We searched 11 crystals of two elements for a transverse speed of sound of 2.29 km/s within 0.09 km/s, running PET-OMat-S in UPET 0.3.1 on one candidate at a time. The known mean atomic mass of all candidates is given below.

```
candidate     structure  mean atomic mass (u)
In2Ni      antifluorite                 96.11
PrTl3        Cu3Au type                188.51
PbO           rock salt                111.60
Fe4Pd            I4/mmm                 65.96
CoCu3              Pmm2                 62.39
AlMo3              Immm                 78.71
NbP           NiAs type                 61.94
MgPd3        Cu3Au type                 85.89
Si3P4              P31c                 29.74
SiC          I2_12_12_1                 20.05
Fe2Ni            I4/mmm                 56.79
```

For crystals of two elements, a higher mean atomic mass had mostly come with a lower transverse speed of sound in earlier results, so the search followed that trend. First, CoCu3 was calculated and gave 2.53 km/s. The value exceeded the target, so we moved to a higher mean atomic mass and took Fe4Pd (65.96 u), which gave 2.34 km/s. This was the crystal being looked for, and the search ended there.